At which strain along [111] under uniaxial stress does the density of SiC (zinc blende) come to 3.137 g/cm³? The tolerance is 0.008 g/cm³. To answer this, I ran r2SCAN calculations in GPAW. We were limited to runs at 0, +1.5, +3 and +4.5 %.

At +3 %, the first run gives 3.122 g/cm³.

So far the result is too low. Since stretching a crystal usually lowers its density, the next setting should be 0 %. The run with 0 % gives 3.202 g/cm³.

The runs at 0 % and +3 % enclose the target. The setting +1.5 % lies between them. There the result is 3.162 g/cm³.

The settings +1.5 % and +3 % are neighbours. The target of 3.137 g/cm³ lies between their results. Neither result is within the tolerance. The closest one is +3 %, with 3.122 g/cm³. A straight line between the two results reaches the target at about +2.4 %.